For CsInO2 (P6_3/mmc), the pressure is sought at which the effective hole mass equals 0.868 mₑ within a tolerance of 0.009 mₑ. The calculations are done with PBEsol in VASP 6.6.1. A run may be performed at each of the settings 0, 4, 8 and 16 GPa, but at no other setting.

The search begins at 0 GPa, where the result is 0.833 mₑ. The first run, at the extreme setting, gave a value that was too low, which leaves only one direction open. The run at 4 GPa comes next and yields 0.863 mₑ. This meets the target: at 4 GPa, the result is 0.863 mₑ, after two runs in total.